Finding the pressure at which Si3N4 (P6_3/m) reaches a target lattice parameter c

In this protocol the pressure is varied until the lattice parameter c of Si3N4 (P6_3/m), calculated with PET-OMat-S in UPET 0.3.1, matches 2.8952 Å within 0.0010 Å. Runs are available at 0, 2, 4 and 8 GPa and at no other setting.

The first run, at 0 GPa, gives 2.9238 Å. As the current result is too high and pressure usually shortens the lattice parameters, the search continues on the side this indicates, with 2 GPa. That run gives 2.9161 Å. Drawing a straight line through the two most recent results, we estimate that the target is reached near 7.4 GPa. We therefore run at 8 GPa, the closest available setting, and obtain 2.8946 Å. The result therefore agrees with the target of 2.8952 Å within the tolerance, and no further runs are needed.